The question was at which biaxial strain in the (001) plane the volume per atom of Li2AlGaO4 (Pc) reaches 10.72 Å³, to within 0.02 Å³. I've tried to answer it with MACE-MPA-0+D3(BJ) calculations in MACE. I should mention that I'm limited to 0, +1, +2 and +3 %, and runs at any other setting aren't possible.

I started at 0 %, which gave 10.57 Å³.
Because stretching a crystal usually gives it more volume, a value that is too low tells you which side of the range to search. I therefore went to +2 % and got 10.85 Å³.
A straight line through the last two runs reaches the target at about +1.1 %. The nearest available setting is +1 %, which gave 10.71 Å³.
That falls within the tolerance, so no further runs were needed.